At which pressure does the mean nearest-neighbour distance of CaTi2PbO6 (P4/mmm) reach 2.1054 Å, within 0.0008 Å? Calculations with PBE in Quantum ESPRESSO answer this. The possible settings are 0, 1.5, 3 and 4.5 GPa, and no others.

The run at 0 GPa comes first and gives 2.1111 Å. With the value too high and given that pressure usually brings the atoms closer together, the search continues at 1.5 GPa: 2.1052 Å. This lies close enough to the target of 2.1054 Å, and the search is complete after two runs.